The task is to find the biaxial strain in its plane at which TaS2 (single layer) has a mean nearest-neighbour distance of 2.474 Å, within 0.001 Å. I use PET-MAD-S 1.6 in UPET for the calculations. For this exercise, runs are possible at 0, +0.8, +1.6 and +3.2 % only.

The first calculation is at 0 %. It gives 2.469 Å. The current result is too low. I use the fact that stretching a crystal usually moves its atoms apart to choose the side, and run +1.6 %. The result is 2.478 Å. According to a linear estimate from the last two runs, about +0.89 % should hit the target. The nearest available choice is +0.8 %. It yields 2.473 Å. The result lies within the tolerance, so I am done after three runs.

The following table gathers the runs described above, listed in the order I ran them.

```
strain (%)  mean nearest-neighbour distance (Å)
0                                         2.469
1.6                                       2.478
0.8                                       2.473
```